**Which biaxial strain in the (11-20) plane brings the volume per atom of Ta2NbCrN4 (P3m1) to a set value**

At which biaxial strain in the (11-20) plane does Ta2NbCrN4 (P3m1) have a volume per atom of 12.460 Å³, within 0.010 Å³? To find out, we run PBE calculations in VASP at several settings. Calculations are available only at -2.25, -1.5, -0.75 and 0 %, so the answer has to be chosen from among these settings.

We begin at -1.5 % and obtain 12.303 Å³. We know that stretching a crystal usually gives it more volume. With the value so far too low, this tells us to continue with -0.75 %, and that run yields 12.376 Å³.

A linear estimate based on the last two runs gives about +0.11 %. The nearest possible setting, 0 %, yields 12.462 Å³. With this result inside the tolerance, the search is finished.